We search 11 crystals that contain magnesium for a formation energy of -0.571 eV/atom within 0.070 eV/atom, calculating each candidate separately with MACE-MPA-0 in MACE.

Earlier calculations give the volume per atom of each candidate, listed below.

```
candidate	volume per atom (Å³)
Mg5ZnO6 (P4/mmm)	9.75
Li2Mg (cubic Laves)	19.88
Mg2CdSe2S (Imm2)	26.81
Mg3ZnTe4 (Cm)	33.45
MgCu2O3 (Cmc2_1)	11.88
MgZn3Cd2O6 (Cm)	13.75
MgSiAs2 (R-3m)	18.78
MgCuPCl (I-4m2)	19.12
Mg2CuHg3O6 (C2/m)	13.80
Mg4Te2SeS (P4mm)	23.92
MgCdO2 (Pm)	14.53
```

In earlier results, crystals that contain magnesium whose volume per atom is larger mostly show a formation energy that is higher. The choice of candidates relies on this. For MgCu2O3, the first candidate, the calculation yields -1.252 eV/atom. Too low, so we choose MgCuPCl, whose volume per atom is larger at 19.12 Å³. Its result is -0.572 eV/atom. The result falls within the tolerance of the target, so this crystal is the one sought, found after two runs.